# Search over share of Cd replaced by Be for a set volume per atom in CdTe (zinc blende)

Target: a volume per atom of 29.72 Å³ for CdTe (zinc blende), within 0.60 Å³. The setting varied is share of Cd replaced by Be, and each run uses LDA in Quantum ESPRESSO 7.5. Only the following settings can be calculated: 0, 25, 75 and 100 %.

The search starts at 100 %, which gives 21.50 Å³. An extreme setting was tried first and gave too low a value. The remaining options all lie on one side, so 75 % comes next: 24.20 Å³.

By a linear estimate the target lies at about 24 %. The nearest setting is 25 %, and it returns 29.58 Å³. The result is close enough to the target, and no further runs are needed.